## Sr2ZrTiO6 (P4/mmm): the pressure required for a specified band gap

To locate the pressure giving a band gap of 1.877 eV (within 0.004 eV) for Sr2ZrTiO6 (P4/mmm), a series of PBEsol calculations was run in Quantum ESPRESSO. The grid of settings comprised 0, 1.5, 3 and 6 GPa only.

A first calculation was made at 0 GPa and gave 1.834 eV. A value that was too low came from the first run, which used an extreme setting. The remaining settings all lay on one side, so 3 GPa was taken next, with a result of 1.879 eV.

This was within the tolerance, and the search ended. The setting at which exactly 1.877 eV would be reached, interpolated between the runs, was about 2.87 GPa.